### Strain along [001] under uniaxial stress as a control on the maximum zone-centre phonon frequency without LO shift of InTe (rock salt)

For InTe (rock salt), the question is which strain along [001] under uniaxial stress yields a maximum zone-centre phonon frequency without LO shift of 89 cm⁻¹ within 2 cm⁻¹. Calculations with PBE, carried out in VASP, provide the answer. No settings other than -3, -2, -1 and 0 % were considered in the runs.

Starting at 0 %, the result is 78 cm⁻¹. Starting from an end setting, the search obtained a value below the target, so only settings on the opposite side remain under consideration. Of these, −2 % is taken next and gives 100 cm⁻¹. From a linear estimate based on the last two runs, the target should lie near −1.0 %. A run at the nearest available setting, −1 %, gives 89 cm⁻¹. This meets the target of 89 cm⁻¹ within the tolerance, which concludes the search after three runs.